Locating the strain along [1-100] under uniaxial stress at which Pb2SeS (R-3m) attains a prescribed volume per atom

This section follows a search for the strain along [1-100] under uniaxial stress that gives Pb2SeS (R-3m) a volume per atom of 28.19 Å³, within 0.01 Å³, the volume per atom being calculated with PBEsol in CP2K 2026.2. At our disposal are runs at the settings -0.8, 0, +0.8 and +1.6 % and at no others, and it is within this set that the answer has to be found.

The first run, at 0 %, gives 28.11 Å³. It is known that stretching a crystal usually gives it more volume. With the current value too low, this fixes the side on which the search must continue, and the run with +1.6 % returned 28.28 Å³. A straight line through the last two runs reaches the target at about +0.75 %. The nearest available setting is +0.8 %, which gives 28.19 Å³. This lies within the tolerance, and the search ends here.